**Search over biaxial strain in its plane for a target electron affinity in GeSnSe2 (single layer)**

We run VASP 6.6.1 with HSEsol at several values of the biaxial strain in its plane until the electron affinity of GeSnSe2 (single layer) lies within 0.004 eV of 3.919 eV. The crystal structures stem from an earlier relaxation with rev-vdW-DF2. Runs are possible only at 0, +1.2, +2.4 and +3.6 %, and the search therefore stays within this set.

Starting at +1.2 %, we find 3.880 eV. Too low. A single run gives no direction, so we add a run at +2.4 %, which yields 3.863 eV. We turn back and try 0 % instead. The result is 3.917 eV. The value falls within the tolerance. We stop the search.

All runs from this protocol appear below, in the order we carry them out.

```
strain (%)  electron affinity (eV)
1.2                          3.880
2.4                          3.863
0                            3.917
```